For SiGe3 (P6_3mc), the thickness of a hydrogen-capped film with (10-10) faces is sought that yields a band gap of 1.612 eV, with a tolerance of 0.050 eV. Answers are obtained from PBE calculations carried out with GPAW 26.7.0. The available runs are restricted to settings of 3.5, 7, 10.4 and 13.9 Å.

An initial calculation at 7 Å yields 1.027 eV. Because the value is too low and one run alone does not reveal which way to proceed, a second calculation at 10.4 Å is carried out. It returns 0.787 eV. Reversing direction after the unfavourable step, we perform a run at 3.5 Å, which gives 1.631 eV. This falls within the tolerance, and the search is accordingly concluded.

For reference, the complete sequence of runs is given in the following table.

| thickness (Å) | band gap (eV) |
|---|---|
| 7 | 1.027 |
| 10.4 | 0.787 |
| 3.5 | 1.631 |